# Screening of films with (10-10) faces for a target electron affinity

Which of 11 films with (10-10) faces has an electron affinity of 2.1 eV, within 0.1 eV? The electron affinity is calculated with PBE+D3 in CP2K, one candidate at a time. Structural relaxation preceded these calculations and used PBE. From earlier calculations, the candidates have the following values of band gap:

```
candidate             crystal structure                     film  band gap (eV)
CdS(10-10)                     wurtzite                   10.9 Å            1.5
Al3Ga3Sb3As2P(10-10)               P31m                   12.5 Å            0.6
MgZnO2(10-10)                      R-3m                    3.5 Å            1.4
Zn3Te2O(10-10)                        –   11 Å, O at the surface            0.6
ZnS(10-10)                     wurtzite                   13.3 Å            2.2
Zn3Te2Se(10-10)                       –  11 Å, Se at the surface            1.4
ZnTe(10-10)                           –  11 Å, Te at the surface            1.6
MgTe(10-10)                      P6_3mc                    4.0 Å            2.7
SiC(10-10)                       P6_3mc          8.0 Å, H-capped            2.8
AlN(10-10)                            –  14 Å, Al at the surface            2.7
Al4InN5(10-10)                        –  14 Å, In at the surface            0.8
```

Earlier results for films with (10-10) faces show that those with a larger band gap mostly have a smaller electron affinity. This guides the choice among the candidates.

The first candidate is Zn3Te2Se(10-10), with an electron affinity of 4.1 eV. This is too high, so the next candidate has a larger band gap: SiC(10-10), at 2.8 eV. It gives 2.2 eV. This crystal meets the target of 2.1 eV within the tolerance and is the one that was looked for.